The task here is to find the strain along [0001] under uniaxial stress that brings the volume per atom of Cs3BrCl2 (P-6m2) to 42.542 Å³, with a tolerance of 0.020 Å³. The answer comes from calculations with PBEsol using Quantum ESPRESSO 7.5. Calculations are available only at the following settings: -0.8, 0, +0.8 and +1.6 %.

The first run, at 0 %, gives 42.315 Å³. The value so far is too low. Since stretching a crystal usually gives it more volume, the next setting should lie on the side this indicates, so we try +0.8 %. It gives 42.425 Å³. Taking the last two runs and joining them with a straight line, we expect the target at roughly +1.65 %. The closest available setting, +1.6 %, gives 42.532 Å³. This lies close enough to the target, and we stop here.